At which biaxial strain in the (111) plane does the minimum direct gap of GaP (zinc blende) come to 2.098 eV, within a tolerance of 0.020 eV? Calculations with MS2, carried out in GPAW, are used to answer this. Runs were possible at -0.8, 0, +0.8 and +1.6 % only, and the discussion below is confined to these settings.

Beginning at 0 %, the first run returns 2.266 eV.

The result is too high. Since one run alone does not indicate the direction in which to proceed, a further calculation follows at +0.8 %, which yields 2.097 eV. With this result, the target of 2.098 eV is met within the tolerance, and the search concludes after two runs.